## Choice of strain along [0001] under uniaxial stress for a target volume per atom in BeHgS2 (R3m)

The strain along [0001] under uniaxial stress at which the volume per atom of BeHgS2 (R3m) equals 19.40 Å³, to within 0.01 Å³, is found by calculations in GPAW with PBEsol. Admissible settings: 0, +1.2, +2.4 and +3.6 %. No intermediate values can be computed.

A first calculation at 0 % returns 19.35 Å³.

With the value too low, the next setting is chosen on the side indicated by physics: stretching a crystal usually gives it more volume. This gives +1.2 %, with the result 19.40 Å³. The tolerance is met, so no further run is needed.